GdScO3 (Pnma): which share of Gd replaced by Y gives a mean nearest-neighbour distance of 2.1184 Å, to within 0.0006 Å? Calculations with HSE06 in the unnamed plane-wave code should answer this. We are restricted to 0, 25, 50, 75 and 100 %. Any other setting cannot be run.

At 0 % the result is 2.1245 Å. An end setting was used first and its value is too high. Only one side is left to search, and 25 % comes next, with 2.1214 Å.

A straight line through the last two runs reaches the target at about 49 %. Nearest available setting is 50 %, which gives 2.1183 Å. This is close enough to 2.1184 Å, so the search ends here, after three runs.